Which pressure gives ZnTe (wurtzite) the wanted band gap

At which pressure does the band gap of ZnTe (wurtzite) reach 2.46 eV, within 0.01 eV? We answer this with HSE06@PBE calculations in GPAW 26.7.0. Before the calculations, each structure was relaxed using PBEsol. The choice of settings is limited to 0, 1.5, 3 and 4.5 GPa.

We start at 0 GPa and obtain 2.23 eV.

The first result, taken at an end of the range, was too low. This leaves only one direction open. Running with 1.5 GPa gives 2.38 eV.

A straight line through the last two runs reaches the target at about 2.3 GPa. The nearest available setting is 3 GPa, which gives 2.46 eV.

The deviation from the target of 2.46 eV is within the tolerance, so no further runs are needed.

For reference, the runs described so far appear below in the order they were made.

```
pressure (GPa)  band gap (eV)
0                        2.23
1.5                      2.38
3                        2.46
```